Question: which of 14 films with (010) faces that contain phosphorus reaches an electron affinity of 4.203 eV, within 0.030 eV? I answer it one calculation at a time, with PBE in GPAW. The geometries come from an earlier PBEsol relaxation.

I start from the band gaps calculated earlier for each candidate.

```
candidate	crystal structure	film	band gap (eV)
Al6SbAsP4(010)	Cm	17.9 Å	0.6
Ga2InAsP2(010)	Imm2	18.0 Å	0.6
Al3SbAsP(010)	Cm	4.1 Å	1.8
AlGa4InAs2P4(010)	Cm	17.8 Å	0.8
AlInAsP(010)	Pm	6.1 Å	0.4
Al3Ga2As2P3(010)	Cm	7.8 Å	1.2
Al2In3As2P3(010)	Cm	4.1 Å	1.9
Ga2AsP(010)	Cm	17.6 Å	1.2
Al2GaAsP2(010)	Imm2	11.7 Å	1.0
Al2GaP3(010)	Imm2	11.6 Å	1.3
MgSiP2(010)	Pna2_1	12.1 Å	1.7
GaInAsP(010)	Cm	10.2 Å	1.0
Ga2InP3(010)	Imm2	17.7 Å	0.9
Al2AsP(010)	Pmc2_1	20.4 Å	1.4
```

My choice follows earlier results for films with (010) faces that contain phosphorus, in which the electron affinity is mostly smaller where the band gap is larger.

First candidate: Ga2InP3(010). Result: 4.306 eV.

The result is above the target, so the next pick has a larger band gap. That is Al2GaAsP2(010), with 1.0 eV, and it gives 4.301 eV.

Too high. Moving to a larger band gap, the next choice is Al3Ga2As2P3(010) (1.2 eV), which yields 4.241 eV.

A linear estimate gives a band gap of about 1.3 eV. Among the remaining candidates, Al2GaP3(010) is closest with 1.3 eV. It gives 4.217 eV.

This crystal fits, which ends the search.